Using the unnamed code with HSE06, I went through 12 crystals of three elements one at a time to find one with an effective hole mass of 2.264 mₑ, within 0.080 mₑ. For each candidate, the minimum direct gap from earlier calculations is as follows.

\begin{tabular}{lr}
\hline
candidate & minimum direct gap (eV) \\
\hline
MgHfN2 (P3m1) & 4.44 \\
ScAgSe2 (I-42d) & 2.98 \\
Zn2HgS3 (P1) & 1.92 \\
MgNb2O6 (C2/m) & 5.63 \\
CaSiAs2 (I-42d) & 2.09 \\
Ga3In2N5 (R3m) & 1.29 \\
AsNO (I2\_12\_12\_1) & 4.70 \\
MgHgTe2 (I-42d) & 1.58 \\
GaCuO2 (R-3m) & 3.80 \\
ScAgO2 (R-3m) & 4.16 \\
Hg3PbTe4 (P-43m) & 1.14 \\
BaNiO2 (Cmcm) & 2.83 \\
\hline
\end{tabular}

Past results on crystals of three elements point one way. A larger minimum direct gap usually comes with a larger effective hole mass, and that helps decide what to try.

Candidate 1 is MgHgTe2, with an effective hole mass of 0.268 mₑ. The result is below the target, so the next candidate should have a larger minimum direct gap. AsNO has 4.70 eV and comes out at 2.278 mₑ. That is the one. Finished after two runs.